### Selection among crystals of space group C2/m of a crystal with a prescribed minimum direct gap

It is asked which of 15 crystals of space group C2/m has a minimum direct gap of 2.8 eV, within 0.2 eV. The minimum direct gap is calculated with HSEsol in VASP for one candidate at a time. Prior to these calculations, the structures had been relaxed with PBE.

The candidates are listed below together with their mean atomic mass, which is already known.

| candidate | mean atomic mass (u) |
|---|---|
| RbKLa2Se4 | 90 |
| KYC4 | 29 |
| YSc6InN8 | 37 |
| MgV2O6 | 25 |
| SiGe3O8 | 31 |
| CaV2O6 | 26 |
| TaVO5 | 45 |
| RbKLa2Te4 | 114 |
| Pb6Se5S | 139 |
| ScInO3 | 42 |
| Si2Sn | 58 |
| ScGaO3 | 33 |
| ZrSi3O8 | 25 |
| Sc2Si2O7 | 23 |
| Sc3InN4 | 38 |

Earlier results for crystals of space group C2/m show that those with a higher mean atomic mass mostly have a smaller minimum direct gap. This is used to guide the choice of candidates.

The calculation is first performed for ZrSi3O8, yielding a minimum direct gap of 4.7 eV.

To lower the result, a crystal with a higher mean atomic mass is required, and Si2Sn, with 58 u, is selected. It gives 1.1 eV.

From a straight line through the two most recent results, a mean atomic mass of about 42 u is expected to meet the target. The next candidate is ScInO3, whose mean atomic mass of 42 u comes closest, and the result is 4.3 eV.

A straight line through the last two points meets the target at a mean atomic mass of about 50 u. The candidate nearest to this among those left is TaVO5 (45 u), which gives 2.9 eV.

This crystal is therefore the one that was sought, and the search ends.